The task is to find, among 11 crystals that contain sulfur, one whose longitudinal speed of sound is 3.674 km/s within 0.090 km/s. The longitudinal speed of sound comes from MACE-MPA-0+D3(BJ) calculations in MACE 0.3.16, run for one candidate at a time.

For each candidate, the mean nearest-neighbour distance from earlier calculations is as follows.

```
candidate   structure  mean nearest-neighbour distance (Å)
AlGaP2S8           C2                               2.0874
Cs2ZnS2O6        R-3m                               1.8970
Bi4Se3SCl4         Pm                               2.8163
La4C4S3O           Cm                               2.1568
Na3SbS4         I-43m                               2.5608
KSbS2            R-3m                               2.8768
RbNaS3         Cmc2_1                               2.4901
MgZn3CdS5         R3m                               2.3584
LiNbSO           C2/m                               2.1803
Hg3SeS2          P3m1                               2.5826
ZnHg2Te2S        P3m1                               2.6546
```

Earlier results for crystals that contain sulfur show that those with a larger mean nearest-neighbour distance mostly have a lower longitudinal speed of sound. That guides the choice of the next candidate.

1. The first candidate is Cs2ZnS2O6, with a longitudinal speed of sound of 4.003 km/s.
2. To bring the value down, the next candidate has a larger mean nearest-neighbour distance: La4C4S3O (2.1568 Å). The result is 4.639 km/s.
3. The result for La4C4S3O moved away from the target, against the rule of thumb, so the mean nearest-neighbour distance is not all that matters here. The search goes on. To bring the value down, the next candidate has a larger mean nearest-neighbour distance: RbNaS3 (2.4901 Å). The result is 3.640 km/s.

This is close enough to 3.674 km/s, and the search ends here after three runs.